The thickness of a film with (11-20) faces is sought at which B2PN (P3m1) has an ionisation energy of 4.566 eV within 0.040 eV. Each run is a PBE calculation in CP2K 2026.2. All calculations use structures relaxed earlier with PBEsol. Calculations are available only at 5.8, 7.2, 8.6 and 10.1 Å.

A first run at 7.2 Å yields 4.930 eV. Too high, with no direction known from one run. A second run at 8.6 Å gives 4.731 eV. The last step went the right way but not far enough, so the next run is at 10.1 Å, further on. It gives 4.583 eV. The result is within the tolerance, so the search stops here, after three runs.